The question was which of 12 films with (11-20) faces reaches an ionisation energy of 5.05 eV within 0.05 eV, and we answered it by calculating one candidate at a time with PBE+D3(BJ) in CP2K. Before the calculations, the structures were relaxed with a different method, PBEsol.

The table below lists the band gap of each candidate, as known from earlier calculations.

| candidate | crystal structure | film | band gap (eV) |
|---|---|---|---|
| Mg5Zn3Hg2O10(11-20) | – | 8 Å, Hg at the surface | 1.69 |
| NaLiCl2(11-20) | R-3m | 5.6 Å | 4.28 |
| La2SeO2(11-20) | P-3m1 | 6.1 Å | 1.93 |
| AlBN2(11-20) | P3m1 | 4.3 Å | 1.84 |
| Si2GeC(11-20) | P3m1 | 3.4 Å | 0.58 |
| AlGaO3(11-20) | R3c | 7.3 Å | 2.26 |
| Cd2HgSeS2(11-20) | P3m1 | 8.4 Å | 1.28 |
| Hg2TeSe(11-20) | P3m1 | 11.2 Å | 0.67 |
| Zn2SeS(11-20) | R3m | 7.8 Å | 2.24 |
| MgZnO2(11-20) | P3m1 | 8.2 Å | 2.11 |
| MgZn3O4(11-20) | R3m | 6.4 Å | 1.70 |
| Cd5TeSeS3(11-20) | R3m | 4.2 Å | 2.16 |

In earlier results for films with (11-20) faces, the ionisation energy was mostly higher where the band gap was larger. The search uses this as a guide.

For NaLiCl2(11-20), the first candidate, the ionisation energy is 6.18 eV. Too high, so a smaller band gap was needed next. AlGaO3(11-20), with a band gap of 2.26 eV, yields 7.14 eV. The result for AlGaO3(11-20) moved away from the target, against the rule of thumb, so the band gap is clearly not all that counts. We continued the search nonetheless. Since the result is too high, we chose Si2GeC(11-20), whose band gap is smaller at 0.58 eV, and obtained 4.93 eV. The last two results, taken on a straight line, call for a band gap near 0.67 eV, and the best match remaining, Hg2TeSe(11-20) with 0.67 eV, gives 5.03 eV. Hg2TeSe(11-20) gives 5.03 eV, which meets the target of 5.05 eV after four runs.